### How to find the biaxial strain in the (0001) plane that gives Al3Ga3AsP5 (P3m1) a wanted minimum direct gap

Our question is simple to state: what biaxial strain in the (0001) plane brings the minimum direct gap of Al3Ga3AsP5 (P3m1) to 2.222 eV, to within 0.010 eV? Calculations with HSE06@PBE in GPAW 26.7.0 will tell us. The geometry of each crystal comes from an earlier relaxation with PBEsol, a separate method. Runs are available at -0.5, 0, +0.5 and +1 % and at no other settings.

A first calculation at +1 % yields 2.059 eV. The value from the first run, made at the end of the range, is too low. The remaining settings all lie on one side, so 0 % comes next. It yields 2.216 eV. That is within the tolerance, and no further runs are needed.